We want the biaxial strain in the (110) plane that brings the density of CsAu (CsCl type) to 7.572 g/cm³, give or take 0.010 g/cm³. Calculations with PBEsol, run in Quantum ESPRESSO, are used to find it. Runs can only be done at 0, +0.8, +1.6 and +2.4 %. Nothing in between is available.

First run at 0 %: 7.660 g/cm³. Because stretching a crystal usually lowers its density, and the current value is too high, +1.6 % is the setting to try next. It gives 7.495 g/cm³. By a linear estimate the target sits at about +0.85 %, so the next run is at the nearest available setting, +0.8 %. Result: 7.577 g/cm³. That is within the tolerance of the target, so the search stops here after three runs.

For the record, every run described above, oldest first:

```json
[
  {"strain (%)": 0, "density (g/cm³)": 7.660},
  {"strain (%)": 1.6, "density (g/cm³)": 7.495},
  {"strain (%)": 0.8, "density (g/cm³)": 7.577}
]
```